The aim is to find the biaxial strain in the (100) plane at which the volume per atom of HfRh3Ir3As4 (Amm2) reaches 15.794 Å³, to within 0.020 Å³. Calculations with MACE-MPA-0 in MACE are used for this. Runs can be performed only at -2, -1, 0, +1 and +2 %.

The search starts at 0 %, which gives 15.888 Å³. So far the value is too high. It is known that stretching a crystal usually gives it more volume. Accordingly, -1 % is tried next and gives 15.803 Å³. The result is close enough to the target, and no further runs are needed.